**Using the share of Se replaced by S to reach a given volume per atom for CdSe (zinc blende)**

For CdSe (zinc blende), which share of Se replaced by S gives a volume per atom of 25.425 Å³, to within 0.200 Å³? Calculations with PBEsol, run in SIESTA 5.4.2, will tell us. The set of available settings is limited to 0, 25, 50, 75 and 100 %.

We start at 100 %, which gives 24.905 Å³. At the extreme setting the value is too low. With no setting further out to try, the search has to continue on the opposite side, and 50 % is the next candidate. Its result is 26.619 Å³. A straight line through the last two runs reaches the target at about 85 %. The nearest available setting is 75 %, which gives 25.748 Å³. Although 25.425 Å³ falls between the results for 75 % and 100 %, neither is close enough, and there is no setting between them to try. We therefore report 75 %, at 25.748 Å³, as the closest. Interpolating linearly between the two suggests the target would be reached at about 85 %.

For reference, all of the runs are collected in the following table in the order they were made.

```
share replaced (%)  volume per atom (Å³)
100                               24.905
50                                26.619
75                                25.748
```